We looked for an ionisation energy of 6.8 eV, within 0.1 eV, among 11 films that contain oxygen. One candidate at a time was calculated with WC in SIESTA. The geometries come from an earlier relaxation with PBEsol.

The following table reports, for each candidate, the band gap obtained in earlier calculations.

| candidate | crystal structure | film | band gap (eV) |
|---|---|---|---|
| Sc2Si2O7(110) | C2/m | 15.2 Å | 4.04 |
| Na2SO4(001) | Fddd | 12.3 Å | 5.05 |
| Y10Se2O13(100) | – | 11 Å, Se at the surface | 1.22 |
| TiGeO4(010) | Cmmm | 12.9 Å | 1.30 |
| Ba2LaNbO6(010) | C2/m | 9.1 Å | 2.30 |
| TiO2(001) | I4_1/amd | 4.8 Å | 1.77 |
| Lu2O3(0001) | P-3m1 | 11.4 Å | 3.61 |
| AlInO3(11-20) | R3m | 6.5 Å | 1.66 |
| Zr3Se2O4(001) | – | 8 Å, Se at the surface | 0.77 |
| LiNbO3(001) | C2/c | 4.9 Å | 2.86 |
| Cu3AuO2(0001) | R-3m | 8.7 Å | 0.29 |

Among films that contain oxygen, a larger band gap mostly goes with a higher ionisation energy, according to earlier results. We use this to guide the search.

Cu3AuO2(0001) was calculated first and gave an ionisation energy of 5.5 eV. Since the value was below the target, we chose a crystal with a larger band gap. The choice was Ba2LaNbO6(010), at 2.30 eV, which gave 4.8 eV. With Ba2LaNbO6(010), the result moved away from the target. This shows that the band gap is not the whole story. Since the value was below the target, we chose a crystal with a larger band gap. The choice was Na2SO4(001), at 5.05 eV, which gave 6.8 eV. It is therefore the crystal that was looked for. The search required three runs.